Searching crystals of space group I4_1/amd that contain oxygen for a target minimum direct gap

Which of 12 crystals of space group I4_1/amd that contain oxygen has a minimum direct gap of 2.2 eV, within 0.1 eV? We calculate the minimum direct gap one candidate at a time with mBJ in VASP. A relaxation with r2SCAN provides the crystal structures for these calculations. We start from the mean atomic mass, already known for all candidates:

| candidate | mean atomic mass (u) |
|---|---|
| LiInO2 | 38.4 |
| LiScO2 | 21.0 |
| Cu2PbO2 | 73.3 |
| SrCu2O2 | 49.3 |
| MgZnO2 | 30.4 |
| CaCu2O2 | 39.8 |
| LiGaO2 | 27.2 |
| TiO2 | 26.6 |
| MgCr2O4 | 27.5 |
| BaCu2O2 | 59.3 |
| LuVO4 | 48.3 |
| ZrO2 | 41.1 |

Earlier results for crystals of space group I4_1/amd that contain oxygen show that those with a higher mean atomic mass mostly have a smaller minimum direct gap. We use this to guide the choice.

We start with LiInO2, which gives 4.4 eV.

Too high, so we pick SrCu2O2, with a higher mean atomic mass of 49.3 u, and get 2.2 eV.

So this crystal is the one we look for, found after two runs.